For MnZnCdS3 (Imm2), the biaxial strain in the (001) plane that gives an in-plane stress of −0.777 GPa, within 0.080 GPa, is sought with PET-OMat-S+D3(BJ) calculations in UPET. Only the settings -1.5, -0.75, +0.75 and +1.5 % are available for runs.

The search starts at −0.75 % and gets −0.400 GPa.

So far the result is too high, and more stretching needs more tensile stress. The search therefore moves to −1.5 %: −0.823 GPa.

That meets the target of −0.777 GPa within tolerance. The search stops here, after two runs.